Which of 15 crystals that contain magnesium has a longitudinal speed of sound of 3.216 km/s, within 0.200 km/s? The longitudinal speed of sound is calculated with PBEsol in the unnamed code, one candidate at a time. The table lists the volume per atom for each candidate, taken from earlier calculations.

```
candidate    structure  volume per atom (Å³)
MgPb3Te2Se2        R3m                 28.88
MgCdTe2          P-3m1                 26.60
Mg5Te4S          I-4m2                 30.82
YMg              P-6m2                 27.41
LaMg         CsCl type                 29.80
MgBe4CdTe6          P3                 25.59
SrMgGe           P-6m2                 27.46
MgS          rock salt                 17.39
MgZnIn4O8        F-43m                 12.74
MgBePb2As4         I-4                 25.79
MgWSe4            P2/c                 23.07
NaMgF3            Cmcm                 11.11
Ca3MgO4         P4/mmm                 12.66
Mg3SeO6            R-3                 10.26
MgCu3Se2S2        P3m1                 19.54
```

Within crystals that contain magnesium, earlier results indicate that the longitudinal speed of sound is mostly lower where the volume per atom is larger. This guides which candidate comes next. The search starts with MgBe4CdTe6, which gives 4.063 km/s. The value exceeds the target, which points to a larger volume per atom. MgPb3Te2Se2, with 28.88 Å³, gives 3.326 km/s. This crystal fits the target, and no further candidates are needed.